To settle which biaxial strain in the (110) plane yields an extinction coefficient at 589 nm of 1.0 for CdGeP2 (I-42d), within 0.1, a series of r2SCAN calculations was run in VASP. Because runs can only be performed at 0, +0.8, +1.6 and +2.4 %, the question comes down to choosing among these settings.

The first run, at 0 %, gives 0.5. The search began at the edge of the range, where the result turned out too low. That narrowed the options to settings on one side only, and the following run, with +0.8 %, gives 0.6. The last step went the right way but not far enough, so the next run goes further, to +1.6 %. It gives 0.8. On a linear estimate, the target lies at about +2.40 %. The nearest setting that can be used is +2.4 %, and it gives 1.1. The result sits close enough to the target to count as a hit, and the search finishes after four runs.